**Which biaxial strain in the (0001) plane yields the wanted density for SiGe5N8 (R-3m)**

Task: find the biaxial strain in the (0001) plane at which the density of SiGe5N8 (R-3m) reaches 6.312 g/cm³, within 0.030 g/cm³. Calculations with PET-OMat-S+D3(BJ) in UPET answer this. Runs are possible only at -3, -1.5, 0, +1.5 and +3 %.

Run one: 0 %, giving 6.154 g/cm³. So far the result is too low, and stretching a crystal usually lowers its density. That points to −3 %, which gives 6.493 g/cm³. From the last two runs, a linear estimate gives roughly −1.4 %. −1.5 % is the nearest setting on offer, and it yields 6.327 g/cm³. Here the search ends, since the result is within the tolerance.